Problem: 11 crystals that contain lead are candidates for an elastic constant C33 of 108.4 GPa, within 8.0 GPa. We calculate them one by one with LDA in SIESTA 5.4.2. Below, volume per atom for each candidate, taken from earlier calculations.

```
candidate  structure  volume per atom (Å³)
Ga3Pb2S2        R-3m                 21.53
MgPbSe2         R-3m                 24.12
SnPbO2          P4mm                 17.90
CaPbSe2         R-3m                 26.54
PbO           P4/nmm                 19.17
SiPbSbAs         R3m                 31.97
MgPbS2          P3m1                 27.54
ScTaPb2O6     P4/mmm                 12.97
LiAgPbN2       P-4m2                 14.56
SrPbSe2         R-3m                 28.74
GePbC2         P-4m2                 14.74
```

Guide: in earlier results for crystals that contain lead, the elastic constant C33 is mostly lower where the volume per atom is larger.

Candidate 1 is ScTaPb2O6, which gives 338.3 GPa. This is too high, so a crystal with a larger volume per atom comes next: SrPbSe2, with a volume per atom of 28.74 Å³. It gives 80.7 GPa. The result is below the target, so we move to a smaller volume per atom and take MgPbS2, at 27.54 Å³. Result: 79.1 GPa. With MgPbS2, the result departs from the target despite the rule of thumb. Volume per atom is therefore not everything, and we proceed. Since the value is too low, CaPbSe2 follows, its volume per atom being smaller at 26.54 Å³. It yields 91.0 GPa. This is too low, so a crystal with a smaller volume per atom comes next: MgPbSe2, with a volume per atom of 24.12 Å³. It gives 102.3 GPa. This is the crystal sought, found after five runs.